HfTaAlC (P-3m1): setting the density by strain along [0001] under uniaxial stress

Our goal here: a density of 10.89 g/cm³ for HfTaAlC (P-3m1), within 0.01 g/cm³, by choosing the right strain along [0001] under uniaxial stress. All runs are done with PET-MAD-S 1.6 in UPET. Runs can only be done at the following settings: -2.4, -1.2, 0, +1.2 and +2.4 %.

We start at 0 % and get 10.83 g/cm³. A value that is too low has to be corrected, and because stretching a crystal usually lowers its density, the correction means going to -2.4 %. That run gives 10.95 g/cm³. Fitting a straight line to the last two points gives about -1.2 %. The closest setting we can use is -1.2 %, with a result of 10.89 g/cm³. This is within the tolerance of the target, so the search stops here.